Selecting one of the sheets that contain platinum by its ionisation energy

Which of 13 sheets that contain platinum has an ionisation energy of 5.36 eV, within 0.04 eV? Candidates are calculated one at a time with PBE in VASP. We list the band gap of the candidates in the table below. The values are taken from earlier calculations.

```
candidate   band gap (eV)
HfPtS4                0.9
HfPt2S6               1.6
Ti2PtSe3S3            0.1
Pt2TeS3               1.3
Zr2PtSnSe8            0.4
MnPtSe4               0.3
MnPtS4                0.7
Pt3Se2S4              1.6
PtSn2S6               1.5
PtTe2                 0.7
ZrTiPt2S8             0.6
HfPtSe4               1.0
ZrHfPtS6              1.4
```

We rely on a trend found in earlier results for sheets that contain platinum. A larger band gap there mostly comes with a higher ionisation energy. This trend informs which candidate to try.

The search starts with PtSn2S6, which gives 6.35 eV. The result is above the target. A smaller band gap is chosen next: Zr2PtSnSe8, with 0.4 eV, which gives 5.60 eV. Too high a result calls for a smaller band gap. The candidate Ti2PtSe3S3, at 0.1 eV, gives 5.37 eV. This value is within the tolerance. The search ends with this crystal, after three runs.